### Finding the biaxial strain in the (001) plane that gives Ca2RuO4 (Cmce) a chosen density

The aim is to find the biaxial strain in the (001) plane at which Ca2RuO4 (Cmce) has a density of 4.517 g/cm³, within 0.007 g/cm³. Each run is a PET-OMat-S calculation in UPET 0.3.1. Runs can only be done at -2, -1, 0, +1 and +2 %.

The first run, at 0 %, gives 4.588 g/cm³.

So far the result is too high. It is known that stretching a crystal usually lowers its density. This points to +1 % as the next setting, which gives 4.553 g/cm³.

A straight line through the last two runs reaches the target at about +2.0 %. The nearest available setting is +2 %, which gives 4.517 g/cm³.

This result is close enough to the target, so no further run is needed.